# Finding the biaxial strain in the (100) plane that gives Na4Au2SbAs (Amm2) a desired in-plane stress

Calculations with PBE in VASP are used to determine the biaxial strain in the (100) plane at which Na4Au2SbAs (Amm2) reaches an in-plane stress of -0.78 GPa, allowing a deviation of 0.08 GPa. Calculations are available only at -1.5, -0.75, +0.75 and +1.5 %, so the answer can be given only in terms of these settings.

The search begins at +1.5 %, where the calculation yields 0.75 GPa. The value obtained so far is too high, and since more stretching needs more tensile stress, the next run was placed at -0.75 %, which gave -0.41 GPa. A straight line through the last two runs reaches the target at about -1.47 %. The nearest available setting is -1.5 %, which gives -0.84 GPa. Since this agrees with the target of -0.78 GPa within the tolerance, no further runs are needed.